# Search among crystals of space group Ama2 for a given volume per atom

Which of 13 crystals of space group Ama2 has a volume per atom of 15.4 Å³ within 0.2 Å³ is determined by PBE+U calculations in VASP 6.6.1, one candidate at a time. The mean atomic mass of each candidate is already known:

```
candidate,mean atomic mass (u)
Na2Co2Si2O7,26
CaMnGe2O7,32
K2Co2Ge2O7,35
CaVGe2O7,32
Na2Co2Ge2O7,32
V3Fe2PbO8,43
Na2Fe2Ge2O7,32
Li2Co2Ge2O7,30
MnAg4O3,67
RbV4O9,31
Co2PbSb3O8,58
EuCdGeSe4,93
CrIn2Fe3O9,40
```

The choice is guided by earlier results for crystals of space group Ama2: where the mean atomic mass is higher, the volume per atom is mostly larger as well.

The volume per atom of CaVGe2O7, the first candidate, comes out as 14.0 Å³. The result is too low. Next is K2Co2Ge2O7, whose mean atomic mass is higher (35 u), giving 15.4 Å³. This lies within tolerance, so this crystal is the one sought.